The aim of this search is to find the pressure at which the maximum zone-centre phonon frequency without LO shift of RuO2 (rutile) reaches 529.62 cm⁻¹, within 3.00 cm⁻¹. Each run is a GFN1-xTB calculation in tblite. Only the settings 0, 3, 6 and 9 GPa can be computed.

A first run is made at 3 GPa. It gives 551.07 cm⁻¹. The value is too high. Since one run alone does not tell which direction lowers it, a second run follows at 6 GPa, giving 573.10 cm⁻¹. The last two results define a straight line that reaches the target at about 0.1 GPa. Since the closest setting available is 0 GPa, the next run uses it and gives 528.46 cm⁻¹. This value matches 529.62 cm⁻¹ within the tolerance, which ends the search.